Looking through crystals that contain bismuth for a given minimum direct gap

Among 12 crystals that contain bismuth, which one reaches a minimum direct gap of 3.7 eV, to within 0.2 eV? Candidates are calculated one by one with HSE06@PBE in GPAW. Before these calculations, all structures were relaxed with PBEsol. For all candidates the mean atomic mass is known in advance:

```json
[
  {"candidate": "ZnSnBi2O6 (R3)", "mean atomic mass (u)": 69.80},
  {"candidate": "Sr2BiSbO6 (C2/m)", "mean atomic mass (u)": 60.20},
  {"candidate": "Sr2CaBi2 (P-3m1)", "mean atomic mass (u)": 126.66},
  {"candidate": "KBiF6 (P4_2/mcm)", "mean atomic mass (u)": 45.26},
  {"candidate": "LuBi2IO4 (P4/mmm)", "mean atomic mass (u)": 97.98},
  {"candidate": "Li6BiAsO8 (P2)", "mean atomic mass (u)": 28.35},
  {"candidate": "RbBiS2 (R-3m)", "mean atomic mass (u)": 89.64},
  {"candidate": "AgBi2S3Cl (P2_1/m)", "mean atomic mass (u)": 93.92},
  {"candidate": "Cs2LiBiCl6 (Fm-3m)", "mean atomic mass (u)": 69.44},
  {"candidate": "Ba4Bi2O (I4/mmm)", "mean atomic mass (u)": 140.47},
  {"candidate": "NbPb2BiO6 (Pmm2)", "mean atomic mass (u)": 81.23},
  {"candidate": "Na2NbBiO6 (R3)", "mean atomic mass (u)": 44.39}
]
```

Earlier results for crystals that contain bismuth show that those with a higher mean atomic mass mostly have a smaller minimum direct gap. This guides the choice of the next candidate.

1. The calculation for Na2NbBiO6, the first candidate, gives 2.9 eV.
2. Too low, so I pick Li6BiAsO8, whose mean atomic mass is lower at 28.35 u. Its result is 3.6 eV.

That matches the target of 3.7 eV, and the search stops after two runs.